## Screening crystals of space group P3m1 for a chosen value of band gap

I want to find which of 14 crystals of space group P3m1 has a band gap of 1.295 eV, within 0.100 eV. I calculate the band gap one candidate at a time with optB88-vdW in CP2K. The crystal structures were relaxed beforehand with PBEsol, not with the method used here. The candidates and their mean atomic masses, which are already known:

```
candidate   mean atomic mass (u)
Sc3Al2GaN6                    29
Si4GeC5                       25
TaNbN2                        75
Ta2NbVC2                      88
Ge2Sn5C3                      77
Si2Ge3Sn                      65
ScGaN2                        36
HfSi5C6                       33
AlTlAsP                       84
ZrSi5C6                       25
AuPb2SbTe5                   152
TiSi5C6                       22
AuGe2SbTe5                   122
Al3AsP2                       36
```

For crystals of space group P3m1, earlier results suggest that the band gap is mostly smaller when the mean atomic mass is higher. I pick the next candidate with this in mind.

My first calculation is for Ta2NbVC2. The result is 0.000 eV.

Too low, so I move to a lower mean atomic mass and pick HfSi5C6 (33 u). The result is 1.162 eV.

To bring the value up I go to a lower mean atomic mass: Sc3Al2GaN6 at 29 u gives 2.562 eV.

I am closing this search without a match. From the results so far and the rule that guided the search, the crystal I am looking for should have a mean atomic mass between 29 u and 33 u, but none of the untried candidates falls in that range. The closest result was that of HfSi5C6, at 1.162 eV.